**Tuning the electron affinity of BaO2 (I4/mmm) through the thickness of a film with (001) faces**

We determine, through calculations with PBE in PySCF, the thickness of a film with (001) faces at which the electron affinity of BaO2 (I4/mmm) equals 2.17 eV within 0.02 eV. Before these calculations, the structures had been relaxed with r2SCAN. Runs were possible at 3.4, 6.9, 10.3 and 13.7 Å and at no other settings, which limits the question to these points.

The search opens with a run at 10.3 Å, which gives 2.11 eV. Since the value is too low and one point gives no direction, we try 3.4 Å next, which yields 1.66 eV.

Reversing direction after the last step moved away from the target, a run at 13.7 Å gives 2.17 eV. That is close enough to the target of 2.17 eV, and the search is complete after three runs.